## Screening of crystals that contain indium for a given shear modulus

From a set of 14 crystals that contain indium, a crystal with a shear modulus of 38 GPa, within 5 GPa, is to be found. For this, PET-OMat-S calculations in UPET are carried out on one candidate after another.

Earlier calculations provide the formation energy for every candidate. These values are given in the following table.

```
candidate    structure  formation energy (eV/atom)
YSc2In3N6           C2                       −0.79
ScAl2InN4       P4/mmm                       −0.83
ScIn3B3            R3m                        0.45
Y3In4N7           C2/m                       −0.63
Ga4In3Sb7          R3m                       −0.11
ScInN2              Pm                       −0.82
NaYInAg           P4mm                       −0.22
Li4InAuPb2        R-3m                       −0.34
In6PN5            P3m1                        0.07
GaIn3Sb2AsP         Pm                       −0.17
YSc2In2N5         C2/m                       −1.01
Al2InB5N8        I-4m2                       −0.63
GaIn2As2N         Imm2                       −0.05
YAl3Ga3InN8         Pm                       −0.83
```

The choice of the next candidate is guided by earlier results for crystals that contain indium, in which a higher formation energy is mostly accompanied by a lower shear modulus.

The search starts with Al2InB5N8, for which the calculation gives 130 GPa. The result lies above the target. Moving to a higher formation energy, the next candidate is ScIn3B3 (0.45 eV/atom), which gives 40 GPa. This satisfies the tolerance, so the crystal is the one sought. The search required two runs in total.